Finding a crystal with a wanted minimum direct gap among crystals that contain germanium

This search covers 11 crystals that contain germanium. The aim is a minimum direct gap of 1.22 eV, with a tolerance of 0.08 eV, and the minimum direct gap is computed with LAK in VASP 6.6.1 for one candidate at a time. The crystal structures were relaxed beforehand with rev-vdW-DF2, a different method from the one used for these values. To guide the choice, the table gives the mean atomic mass of every candidate, which we already have.

```
candidate	structure	mean atomic mass (u)
Ge2SeS	P2_1/m	64
GeSnTeS	R3m	88
Sc2Ge2Se5	P-3m1	70
MgGeO2	P4mm	32
ScGe2SbTe5	P3m1	106
Sc2Ge2Te5	P-3m1	97
Ge8Se7S	Pm	73
Ti2GePbO6	P4mm	47
Ge4TeSe2S	Pm	76
Sc2Ge2O5	P-3m1	35
Sc2Ge2S5	P-3m1	44
```

Earlier results for crystals that contain germanium show that those with a higher mean atomic mass mostly have a smaller minimum direct gap. We use this to guide the choice of candidates. We started with Ge4TeSe2S, which gives 0.93 eV. Since the value is too low, we picked Sc2Ge2Se5, which has a lower mean atomic mass of 70 u. The result is 1.16 eV. This is within the tolerance, so this crystal is the one sought.